What we want is the biaxial strain in the (001) plane at which BN (zinc blende) has a longitudinal speed of sound of 16.13 km/s, give or take 0.02 km/s. To find it, we run PBEsol calculations in Quantum ESPRESSO 7.5. Our options for the calculation are -0.5, 0, +0.5 and +1 %. Any answer has to be one of these.

Our first run is at 0 %, and it returns 16.04 km/s.

That's too low, and from one run we can't tell which way to move, so the next run is at −0.5 %. It gives 16.14 km/s.

Here the result is inside the tolerance, and the search is done after two runs.

To get exactly 16.13 km/s, interpolation between the runs suggests about −0.450 %.